Target transverse strain for TiCdCu2Te4 (I-42m) through adjustment of the strain along [110] under uniaxial stress

For TiCdCu2Te4 (I-42m), we search for the strain along [110] under uniaxial stress that brings the transverse strain to 0.39 % within 0.04 %. Each run is a PBEsol calculation in CP2K. For this question the available settings are -1, -0.5, +0.5 and +1 %. Intermediate values cannot be run.

The search begins at -0.5 %, with a result of 0.18 %.

The result so far is too low, and a crystal that is stretched in one direction usually shrinks across it. On that basis the search continues with -1 %, which returns 0.37 %. That is close enough to the target of 0.39 %, and the search stops after two runs.